Which of 13 crystals that contain silver has a density of 11.93 g/cm³, within 0.20 g/cm³? The density is calculated for one candidate at a time, with PBE in GPAW.

The mean atomic mass is already known for every candidate:

```json
[
  {"candidate": "LiAgIBr", "structure": "R3m", "mean atomic mass (u)": 80.40},
  {"candidate": "Ag3AuCl4", "structure": "P-43m", "mean atomic mass (u)": 82.80},
  {"candidate": "AgTe3", "structure": "Im-3m", "mean atomic mass (u)": 122.67},
  {"candidate": "Nb3Ag", "structure": "Cmmm", "mean atomic mass (u)": 96.65},
  {"candidate": "Co2Cu3AgSn2", "structure": "Amm2", "mean atomic mass (u)": 81.72},
  {"candidate": "ZnBe4Ag", "structure": "F-43m", "mean atomic mass (u)": 34.88},
  {"candidate": "InAgSn", "structure": "P3m1", "mean atomic mass (u)": 113.80},
  {"candidate": "Ag2B3", "structure": "P6_3/mmc", "mean atomic mass (u)": 49.63},
  {"candidate": "GaIn3Ag3Au", "structure": "Amm2", "mean atomic mass (u)": 116.85},
  {"candidate": "Co2CuAg", "structure": "P3m1", "mean atomic mass (u)": 72.32},
  {"candidate": "LiMg2Ag", "structure": "Heusler", "mean atomic mass (u)": 40.86},
  {"candidate": "AlGaAg2S4", "structure": "I-42m", "mean atomic mass (u)": 55.09},
  {"candidate": "TaAg3", "structure": "Fm-3m", "mean atomic mass (u)": 126.14}
]
```

Guide for this search: among crystals that contain silver, those with a higher mean atomic mass mostly have a higher density. This comes from earlier results.

The search starts with Ag2B3, which gives 6.96 g/cm³. The value is too low, so the search moves to a higher mean atomic mass. InAgSn has 113.80 u, and its result is 7.93 g/cm³. That is too low. Next comes a crystal with a higher mean atomic mass: TaAg3, at 126.14 u. It gives 11.98 g/cm³. TaAg3 meets the target with 11.98 g/cm³. The search took three runs.